Which pressure sets the lattice parameter c of CuHgAs (P4/nmm) to a given value

Calculations with PBE in Quantum ESPRESSO were used to find the pressure at which the lattice parameter c of CuHgAs (P4/nmm) is 7.15 Å, within 0.01 Å. There are no runs outside 0, 1.5, 3 and 6 GPa, so intermediate settings cannot be checked.

I began at 0 GPa and got 7.38 Å. Current result: too high. Pressure usually shortens the lattice parameters, so the correction points one way, and 3 GPa is the next run. It gives 7.25 Å. A straight line through the last two runs hits the target at about 5.3 GPa. The nearest available setting is 6 GPa, which gives 7.15 Å. That is within the tolerance of the target, so the search stops here after three runs.